The aim is to find, among 8 crystals of space group C2/m that contain oxygen, one with a density of 3.55 g/cm³ to within 0.10 g/cm³. Candidates are calculated one after another using LDA in VASP 6.6.1. Known values of the mean atomic mass for all candidates appear in the table below.

| candidate | mean atomic mass (u) |
|---|---|
| Ba4TiSnO8 | 60.3 |
| ZrHf3O8 | 62.9 |
| MgP2O6 | 20.2 |
| Cr3SnO8 | 33.6 |
| Ba4ZrSnO8 | 63.4 |
| Ba4HfSnO8 | 69.6 |
| TiO | 31.9 |
| Sc2Ti2O7 | 27.1 |

For crystals of space group C2/m that contain oxygen, earlier results indicate that the density is mostly higher where the mean atomic mass is higher. This trend guides the choice.

Calculation begins with MgP2O6, which gives 3.13 g/cm³.

The value is below the target. Moving to a higher mean atomic mass, the search turns to Sc2Ti2O7 (27.1 u), which gives 3.55 g/cm³.

The search concludes with Sc2Ti2O7, whose value of 3.55 g/cm³ meets the target.